Sheets that contain sulfur: looking for a suitable electron affinity

The question was which of 11 sheets that contain sulfur has an electron affinity of 4.4 eV, to within 0.1 eV. I calculated the electron affinity for one candidate at a time with r2SCAN in GPAW 26.7.0. I should mention that the crystal structures were relaxed beforehand with PBEsol, not with the method used here.

Here are the band gaps of the candidates, as known from previous calculations:

| candidate | band gap (eV) |
|---|---|
| PbS | 1.96 |
| Na2SnH6S6 | 3.17 |
| SnS | 1.64 |
| GeS | 1.54 |
| Mo3Se2S4 | 1.82 |
| ZrHfSnS6 | 1.41 |
| Hf2Sn2Se5S3 | 1.16 |
| MnBi2S4 | 1.29 |
| ZrHf2S6 | 1.47 |
| Hf2PtSnS8 | 1.25 |
| PtS2 | 2.03 |

Among sheets that contain sulfur, a larger band gap usually goes with a smaller electron affinity, at least in earlier results. That steered which candidates I picked.

The first candidate was Mo3Se2S4, with an electron affinity of 4.1 eV.

With the result too low, I turned to SnS, which has a smaller band gap (1.64 eV), and obtained 3.0 eV.

With SnS the search went backwards, despite the rule of thumb, so the band gap evidently isn't everything. Being below the target, this pointed towards a smaller band gap, so I took Hf2Sn2Se5S3 next, with a band gap of 1.16 eV, and got 5.1 eV.

A straight line through the last two results puts the target at a band gap of about 1.32 eV. Of those left, MnBi2S4 comes nearest with 1.29 eV, and it gave 4.5 eV.

This crystal fits the target, so no further candidates needed checking.